Which strain along [0001] under uniaxial stress gives MgZnO2 (R-3m) a volume per atom of 9.84 Å³, to within 0.01 Å³? Calculations with MACE-MPA-0 in MACE are used to find out. Consider only -1.2, 0, +1.2 and +2.4 %, since runs at any other setting are not possible here.

At +2.4 %, the calculation yields 10.03 Å³. The value so far is too high. Since stretching a crystal usually gives it more volume, the next setting is 0 %. It gives 9.90 Å³. A linear estimate based on the last two runs gives about -1.1 %. At -1.2 %, the nearest available setting, the result is 9.84 Å³. Since this agrees with the target 9.84 Å³ within the tolerance, the search stops here.